To find the pressure that brings the maximum zone-centre phonon frequency without LO shift of Al3GaO6 (R3) to 734.34 cm⁻¹ (tolerance 3.00 cm⁻¹), we ran a series of PBEsol calculations in VASP. Only the settings 0, 4, 8 and 12 GPa are accessible in the present set of runs.

Our initial setting of 12 GPa gives 771.95 cm⁻¹.
8 GPa was tried next, because the first run, made at the end of the range of settings, gave a value that was too high and left candidates on one side only. It gave 753.79 cm⁻¹.
A straight line through the last two runs reaches the target at about 3.7 GPa. The nearest available setting, 4 GPa, gives 735.09 cm⁻¹.
The result agrees with the target of 734.34 cm⁻¹ within the tolerance, so the search stopped here.